Using PBE in VASP, candidates from 9 sheets that contain bromine are calculated one after another until one has an effective electron mass of 0.4 mₑ, within 0.1 mₑ. Known band gap of the candidates, from earlier calculations, is listed below.

```
candidate,band gap (eV)
BrO3,0.97
GaAgBr4,1.44
GaCuBr4,0.44
CdSnBr6,2.00
PbBr2,2.75
HgSnBr6,1.87
MgSnBr6,2.06
MgCdBr4,3.35
ZnSnBr6,1.97
```

Earlier results for sheets that contain bromine show that those with a larger band gap mostly have a smaller effective electron mass. This guides the choice here.

First: GaCuBr4, with an effective electron mass of 1.1 mₑ. That is too high, so a crystal with a larger band gap is next: GaAgBr4, at 1.44 eV. It gives 0.7 mₑ. The last two results, on a straight line, call for a band gap near 2.19 eV. MgSnBr6 comes closest with 2.06 eV and gives 1.1 mₑ. This runs against the rule of thumb: MgSnBr6 lands further from the target. Band gap is not the only factor. Since the value exceeds the target, the next candidate should have a larger band gap. The calculation for PbBr2, whose band gap is 2.75 eV, gives 0.4 mₑ. That matches the target of 0.4 mₑ, so this is the crystal sought. The search ends after four runs.